A transverse speed of sound of 4.981 km/s, within 0.100 km/s, is looked for among 12 crystals that contain silicon. Candidates are calculated singly with PET-OMat-S in UPET 0.3.1. Already available for all candidates is the mean atomic mass, as listed below.

| candidate | structure | mean atomic mass (u) |
|---|---|---|
| Si5Ge3 | Amm2 | 44.79 |
| TiNbVSi6 | P2 | 40.03 |
| ZrTi2TaSi8 | C222 | 49.38 |
| Pt4SiGe3 | Pm | 128.29 |
| SiGe8C | Imm2 | 62.11 |
| NbWSi2Ge2 | Cmmm | 79.70 |
| CdSiAs2 | R3m | 72.58 |
| PdRuSi2 | P2_1 | 65.91 |
| NiPtIr2Si4 | Pm | 93.82 |
| SiGe5N8 | R-3m | 35.95 |
| Si10GePb | Cm | 46.72 |
| Co3Ru2Si10 | R-3m | 43.99 |

Earlier results for crystals that contain silicon show that those with a higher mean atomic mass mostly have a lower transverse speed of sound. This was used to guide the choice of candidates.

For Si10GePb, the first candidate, a transverse speed of sound of 3.693 km/s is calculated.

Too low a value is found, so the search moves to a lower mean atomic mass. For TiNbVSi6, with 40.03 u, 4.953 km/s is obtained.

This crystal is therefore the one that was sought, and the search ends after two runs.